The task is to find a density of 4.62 g/cm³, within 0.10 g/cm³, among 11 crystals that contain copper. Candidates are calculated one at a time using PBE+D3(BJ) in Quantum ESPRESSO 7.5. The mean atomic masses of the candidates, known in advance, are:

<table>
<tr><th>candidate</th><th>mean atomic mass (u)</th></tr>
<tr><td>CuBiSCl2 (Cmcm)</td><td>75.1</td></tr>
<tr><td>GaCuSb2S5 (P3m1)</td><td>59.7</td></tr>
<tr><td>Al2Cu (I4/mcm)</td><td>39.2</td></tr>
<tr><td>CuAgBr2 (P-4m2)</td><td>82.8</td></tr>
<tr><td>CuSbSe2 (P4mm)</td><td>85.8</td></tr>
<tr><td>GaCuS2 (I-42d)</td><td>49.3</td></tr>
<tr><td>CuO (P6_3/mmc)</td><td>39.8</td></tr>
<tr><td>Sr2MgCu2Bi2O8 (I4/mmm)</td><td>58.2</td></tr>
<tr><td>InCuTe2 (P-4m2)</td><td>108.4</td></tr>
<tr><td>CuSbS2 (Pnma)</td><td>62.4</td></tr>
<tr><td>In2CuBi2 (I4mm)</td><td>142.2</td></tr>
</table>

The choice is guided by earlier results for crystals that contain copper: where the mean atomic mass is higher, the density is mostly higher as well.

First, Sr2MgCu2Bi2O8: the result is 7.01 g/cm³. This is too high, so the next candidate has a lower mean atomic mass: Al2Cu, with 39.2 u. It gives 4.56 g/cm³. This is within the tolerance, so this crystal is the one sought.